The minimum direct gap of TiO2 (C2/m) was calculated with VASP at the LDA level for several values of the strain along [010] under uniaxial stress, until a value of 2.897 eV was reached within 0.006 eV. The atomic positions and cell parameters had been optimized with r2SCAN before these calculations were performed. Only the settings -3, -2, -1 and 0 % could be sampled in the calculations.

A first run at −3 % gave 2.942 eV. The first run sat at the edge of the available settings and exceeded the target. The search therefore moved inward to −2 %, where the result was 2.910 eV. Since the previous change was insufficient though correct in direction, the next run was made further on, at −1 %, yielding 2.879 eV. Although the target of 2.897 eV is bracketed by the results for the neighbouring settings −2 % and −1 %, both deviate from it by more than the tolerance. The best agreement is found for −2 %, with 2.910 eV. By linear interpolation, the target would be reached at roughly −1.6 %.